Finding the biaxial strain in the (100) plane that gives Mg2Bi (Amm2) a wanted mean nearest-neighbour distance

At which biaxial strain in the (100) plane does Mg2Bi (Amm2) have a mean nearest-neighbour distance of 3.1571 Å, within 0.0002 Å? To find out, we run PET-MAD-S 1.6 calculations in UPET 0.3.1 at several settings. Here the available settings are 0, +0.75, +1.5 and +2.25 %, and results exist for no others.

The first run, at 0 %, gives 3.1576 Å.

We started at one end of the available settings, and the value there is too high. Only the settings on the opposite side can help, so the next run uses +0.75 % and yields 3.1571 Å. That is close enough to the target, and the search is complete after two runs.